# Ru (hcp): pressure needed for a given Drude plasma energy

Goal: find the pressure at which the Drude plasma energy of Ru (hcp) reaches 9.05 eV, within 0.02 eV. Calculated with PBE in Quantum ESPRESSO. The available settings are 0, 4, 8 and 16 GPa. Nothing in between can be run.

First calculation at 0 GPa gives 8.65 eV. Too low at the first run, which sat at the edge of the settings. So we can only go one way. The next run uses 4 GPa. Result: 8.76 eV. A line through the last two points hits the target near 14.5 GPa. Closest option is 16 GPa. Got 9.04 eV. The result is within the tolerance. The search is finished after three runs.